This search addresses the pressure at which SiO2 (rutile) attains a mean nearest-neighbour distance of 1.771 Å (tolerance 0.001 Å), using GPAW at the PBEsol level. The search was confined to the discrete settings 0, 3, 6, 9 and 12 GPa.

An initial run at 0 GPa yields 1.774 Å. The current value was too high. Given that pressure usually brings the atoms closer together, a run at 3 GPa was carried out, and 1.771 Å was found. With this value, the target of 1.771 Å is reached within the tolerance after two runs, and the search was stopped.